Selecting from crystals of space group R-3m on the basis of volume per atom

Which of 13 crystals of space group R-3m has a volume per atom of 25.5 Å³, within 0.6 Å³? To answer this, the volume per atom is calculated candidate by candidate at the PBE+D3(BJ) level using SIESTA 5.4.2. For each candidate, the mean atomic mass is available in advance and is shown below.

| candidate | mean atomic mass (u) |
|---|---|
| ZnSiN2 | 30 |
| Zn2Al3GaO8 | 29 |
| BaCaF4 | 42 |
| Bi2Te2S | 141 |
| SrCaF4 | 34 |
| AgBiO2 | 87 |
| InCuO2 | 53 |
| Sb2S3 | 68 |
| LiInF4 | 33 |
| Al4C3 | 21 |
| Mg2Al3GaO8 | 23 |
| CdCl2 | 61 |
| CaPbF4 | 54 |

For crystals of space group R-3m, earlier data suggest that the volume per atom is mostly larger where the mean atomic mass is higher, which is used to direct the search. For the first candidate, BaCaF4, the calculated volume per atom is 16.9 Å³. Since the result lies below the target, the next candidate should have a higher mean atomic mass. The choice is AgBiO2 (87 u), giving 18.9 Å³. As this falls short of the target, a crystal with a higher mean atomic mass is chosen next: Bi2Te2S, with 141 u, which gives 31.1 Å³. On the basis of the results obtained and the rule guiding the search, the sought crystal is expected to have a mean atomic mass between 87 u and 141 u. None of the remaining untested candidates falls within this interval, and the search therefore ends without a match after three runs. The closest result was obtained for Bi2Te2S, at 31.1 Å³.